Let's find, for Al3GaO6 (R3), the strain along [0001] under uniaxial stress at which the band gap is 4.80 eV, allowing 0.01 eV either way. The calculations are done with RPBE+D3 in GPAW. One thing to keep in mind is that the structures were relaxed beforehand with a different method, PBEsol. The runs available to us cover 0, +1, +2 and +3 %, and nothing in between.

The first run, at +3 %, gives 4.72 eV. Look at where we started: an end of the range, and the value was already too low. Only one direction is left, so we go to +1 %, which gives 4.88 eV. A linear estimate from the last two runs points to about +2.0 %. Taking the nearest available setting, +2 %, we get 4.80 eV. Close enough to 4.80 eV, and the search ends after three runs.